# Screening films that contain zinc for a chosen ionisation energy

The task: find which of 9 films that contain zinc reaches an ionisation energy of 5.91 eV, within 0.03 eV, calculating one candidate at a time with LDA in GPAW 26.7.0. All structures had first been relaxed, using PBE. Earlier calculations supply the following values of band gap:

```
candidate         crystal structure                    film  band gap (eV)
Na2ZnSnSb2(100)                   –  9 Å, Sn at the surface          0.187
HgZnTe2(11-20)                  R3m                  11.3 Å          0.726
Zn2CdSe2S(010)                   Cm                   6.1 Å          1.722
ZnHg2SeS2(11-20)               P3m1                   8.3 Å          0.921
ZnSe(110)               zinc blende                  14.2 Å          1.385
CdZnS2(11-20)                  P3m1                   6.0 Å          2.035
ZnGeP2(110)                   I-42d                   7.8 Å          0.643
ZnBe3TeSe2S(010)                 Cm                  11.4 Å          1.659
ZnCd2Te3(11-20)                P3m1                   9.2 Å          1.372
```

In earlier results for films that contain zinc, band gap and ionisation energy mostly rise together, a larger band gap coming with a higher ionisation energy. The next candidate is chosen accordingly.

1. Calculated first, Zn2CdSe2S(010) gives 6.01 eV.
2. The value is too high, so ZnBe3TeSe2S(010) is tried next for its smaller band gap of 1.659 eV. It gives 6.04 eV.
3. The result for ZnBe3TeSe2S(010) moved away from the target, against the rule of thumb, so the band gap is not all that counts. The search goes on. Since the result was too high, we chose ZnSe(110), with a smaller band gap of 1.385 eV. It gave 5.90 eV.

The search therefore ends here with the crystal sought.